Crystals that contain phosphorus screened for a target minimum optical phonon frequency

The task is to find, among 12 crystals that contain phosphorus, one whose minimum optical phonon frequency equals 74.72 cm⁻¹ within 2.00 cm⁻¹. Calculations with PBE in Quantum ESPRESSO 7.5 are done one candidate at a time.

Earlier calculations give the mean nearest-neighbour distance for every candidate. The following table lists them.

```
candidate  structure  mean nearest-neighbour distance (Å)
Al2GaP2N        P3m1                                 2.15
LiPF6            R-3                                 1.69
GaBSbP           R3m                                 2.15
Al2BP2N         P3m1                                 1.96
KZnP        P6_3/mmc                                 2.74
Al3InP4         Amm2                                 2.40
KScPBr           R3m                                 2.85
Al2InP3         P3m1                                 2.41
AlIn2SbP2      I-4m2                                 2.56
MgSiP2         I-42d                                 2.34
La2ZnP2Te      P-6m2                                 2.64
InPS4            I-4                                 2.14
```

Earlier results for crystals that contain phosphorus show a pattern. Those with a larger mean nearest-neighbour distance mostly have a lower minimum optical phonon frequency. This guides the choice of candidates. The search starts with La2ZnP2Te, which gives 35.61 cm⁻¹. The result lies below the target. We therefore turn to a crystal with a smaller mean nearest-neighbour distance: InPS4, at 2.14 Å. Its value is 75.90 cm⁻¹. The search is complete after two runs. This is the crystal sought.